The question is at which biaxial strain in the (001) plane the density of AlGaInP3 (Imm2) reaches 3.91 g/cm³, within 0.01 g/cm³. Calculations with PBE+D3(BJ) in CP2K 2026.2 provide the answer. Calculations are available only at -2, -1, 0, +1 and +2 %, so the search is confined to these settings.

The first calculation, at 0 %, gives 3.83 g/cm³.

It is known that stretching a crystal usually lowers its density. As the result so far was too low, the search continued with −1 %, yielding 3.87 g/cm³.

The straight line connecting the two latest results crosses the target at about −2.0 %, and the nearest available choice, −2 %, gives 3.91 g/cm³.

This is close enough to the target of 3.91 g/cm³, and the search ended after three runs.